**On the pressure required for a given basal-plane Drude plasma energy of MoB2 (P6/mmm)**

To find the pressure at which MoB2 (P6/mmm) has a basal-plane Drude plasma energy of 8.07 eV (within 0.02 eV), I ran a series of PBEsol calculations in the unnamed code. Calculations can only be run at the following settings: 0, 4, 8, 12 and 16 GPa.

At 0 GPa, the calculation gives 7.97 eV.

With the first run at the end of the available range giving a value that is too low, all remaining settings lie on one side of it. Of these, 4 GPa is tried next and gives 8.06 eV. This agrees with 8.07 eV within the tolerance, so no further runs are needed.